### Finding the strain along [1-100] under uniaxial stress at which Si13Ge (R3m) reaches a target mean nearest-neighbour distance

At which strain along [1-100] under uniaxial stress the mean nearest-neighbour distance of Si13Ge (R3m) comes to 2.364 Å, within 0.001 Å, is settled here by calculations with MACE-MPA-0 in MACE. Only the settings -3, -2, -1 and 0 % were available for the runs.

The first run, at 0 %, gives 2.368 Å.

It is known that stretching a crystal usually moves its atoms apart. With the present value too high, the next run therefore uses -2 %, which yields 2.356 Å.

Drawing a straight line through the last two results puts the target at about -0.7 %, so the next run is at -1 %, the nearest setting available. It gives 2.364 Å.

Since this result is close enough to the target of 2.364 Å, the search ends.

The complete set of runs, arranged in the order in which they were made, is given in the table that follows.

| strain (%) | mean nearest-neighbour distance (Å) |
|---|---|
| 0 | 2.368 |
| -2 | 2.356 |
| -1 | 2.364 |